Problem: find a crystal among 14 crystals of space group R3m with a formation energy of -1.63 eV/atom, within 0.06 eV/atom. Method: calculate the formation energy with PBEsol in VASP 6.6.1, candidate by candidate. Earlier calculations give the volume per atom of each candidate, as listed in the table below.

```
candidate     volume per atom (Å³)
MgZn6O7                      11.85
Ti4C3                        11.30
Zn3Cd2Te2Se3                 26.88
NaCNO                        14.19
MnCdSeS                      19.47
Nb3VC2N2                     10.25
MgCd3Te2S2                   28.88
Al3In2AsP4                   22.83
Zn3Cd2Se4S                   23.97
YScAl2N4                     10.51
Al3Ga4InSb8                  29.59
InGaZnO4                     11.71
ScGa3B3                      16.36
B5As4P                       13.21
```

Earlier results for crystals of space group R3m show that those with a larger volume per atom mostly have a higher formation energy. This guides the choice.

The search starts with Zn3Cd2Se4S, which gives -0.62 eV/atom.

The result is above the target. We therefore turn to a crystal with a smaller volume per atom, namely MgZn6O7 (11.85 Å³), and obtain -1.66 eV/atom.

Since this result lies within the tolerance, this crystal is the one sought.